At what biaxial strain in its plane does the film height of ZrBrN (single layer) come to 6.40 Å, within 0.01 Å? To answer this, we carried out PET-OMAD-S+D3(BJ) calculations with UPET 0.3.1. Runs could be performed only at -2, -1, 0, +1 and +2 %.

Starting at 0 %, we obtain 6.50 Å.

The value is above the target. Since one run alone cannot tell us which way to go, we tried +2 % next and obtained 6.40 Å.

This is within the tolerance of the target, and the search ends here.